Adjusting pressure to set the band gap of WMoTe2Se2 (P3m1)

The question is at which pressure the band gap of WMoTe2Se2 (P3m1) equals 0.79 eV, to within 0.01 eV. It is answered by GLLB-SC calculations carried out in GPAW. The geometries are those obtained from an earlier relaxation with PBE+D3(BJ). Runs are available only at the following settings: 0, 1.5, 3 and 4.5 GPa.

The initial calculation at 0 GPa yields 0.99 eV.
The first run used a setting at one end of the available range and gave a value above the target. Only settings on one side remain. The next run uses 1.5 GPa and gives 0.88 eV.
From a linear estimate the target lies at about 2.7 GPa. At 3 GPa, the nearest available setting, the value is 0.79 eV.
This is within the tolerance, and the search ends.